We want the volume per atom of MgZn2O3 (R3) to be 11.5 Å³, within 0.1 Å³, and vary the pressure to get there. The calculations use PBEsol in VASP. The available settings are 0, 5, 10 and 15 GPa. Runs at other values are not possible.

Run 1 is at 0 GPa. It gives 11.9 Å³.

So far the result is too high. From physics we know that pressure lowers the volume per atom. Following that, the next run is at 5 GPa, which gives 11.5 Å³.

That is close enough to the target 11.5 Å³, and the search ends after two runs.